Aim of this experiment: find, among 10 films with (110) faces, one with an ionisation energy of 5.55 eV (tolerance 0.08 eV). Method: r2SCAN in VASP 6.6.1, one candidate after the other.

The table below lists the band gap of each candidate, known from earlier calculations.

| candidate | crystal structure | film | band gap (eV) |
|---|---|---|---|
| AgGaS2(110) | I-42d | 12.0 Å | 2.06 |
| CdSnP2(110) | I-42d | 8.3 Å | 1.15 |
| GaP(110) | zinc blende | 17.5 Å | 1.35 |
| Pb3TeSe2(110) | P2/m | 3.8 Å | 0.56 |
| ZnO(110) | zinc blende | 6.4 Å | 1.71 |
| NbBiO4(110) | Cmc2_1 | 3.8 Å | 3.45 |
| Li3ICl2(110) | I4/mmm | 8.2 Å | 5.70 |
| HfSnS4(110) | Imma | 5.1 Å | 1.56 |
| GaCuSe2(110) | I-42d | 7.9 Å | 1.43 |
| LuPO4(110) | I4_1/amd | 9.6 Å | 5.32 |

Earlier results for films with (110) faces show that those with a larger band gap mostly have a higher ionisation energy. This guides the choice of the next candidate. We begin with HfSnS4(110). Result: 6.25 eV. We are above the target and go to a smaller band gap: the calculation for Pb3TeSe2(110), with a band gap of 0.56 eV, yields 4.37 eV. From a linear estimate through the two most recent results, the target should lie at a band gap of about 1.19 eV. The next candidate is CdSnP2(110), with 1.15 eV, and it gives 5.47 eV. Hence this crystal is the one we set out to find, and the search ends.